## Screening point defects in crystals that contain scandium for a target maximum gap near the Fermi level

The search looked for a maximum gap near the Fermi level of 3.99 eV, within 0.10 eV, among 15 point defects in crystals that contain scandium. Each candidate was calculated in turn in the unnamed code at the r2SCAN level.

Earlier calculations had given the distance to the site's neighbours for each candidate, listed in the table below.

```
candidate,crystal structure,defect,mean distance to neighbours (Å)
ScAlGa2O6,R3,"Ge-doped, cell of 40 atoms",2.027
ScAlIn2N4,P2/m,"Cd-doped, −1% biaxial strain in the (001) plane, cell of 32 atoms",2.321
ScZnAlO4,R3m,"In-doped, −3% biaxial strain in the (0001) plane, cell of 28 atoms",2.107
ScFeBi2O6,R3,16.7% Cl,2.903
YSc4N5,C2/m,4% C,2.328
Sc3Ga2InN6,Cm,"C-doped, cell of 24 atoms",2.239
YScSiO5,C2,"Cl-doped, cell of 32 atoms",2.134
Sc3AlN4,R-3m,"Pb-doped, cell of 32 atoms",2.292
CaSc2O4,Cmcm,"Cd-doped, cell of 42 atoms",2.395
Sc2Ge2O7,C2/m,"Si-doped, cell of 33 atoms",1.636
YSc4InN6,Cm,"Sn-doped, cell of 24 atoms",2.270
ScAlN2,C2/m,"S-doped, cell of 48 atoms",2.364
ScN,zinc blende,"Al-doped, cell of 32 atoms",1.948
Sc6TeO12,R-3,"Ga-doped, cell of 38 atoms",2.070
Sc2InN3,P-3m1,"Pb-doped, +3% biaxial strain in the (0001) plane, cell of 24 atoms",2.416
```

The search was guided by a trend seen earlier for point defects in crystals that contain scandium: where the distance to the site's neighbours was larger, the maximum gap near the Fermi level was mostly smaller.

1. First, In-doped ScZnAlO4 was taken, giving a maximum gap near the Fermi level of 3.01 eV.
2. The value lay below the target, so Ge-doped ScAlGa2O6, with a smaller distance to the site's neighbours (2.027 Å), followed. It gave 3.93 eV.

The crystal therefore met the requirement, and the search stopped here.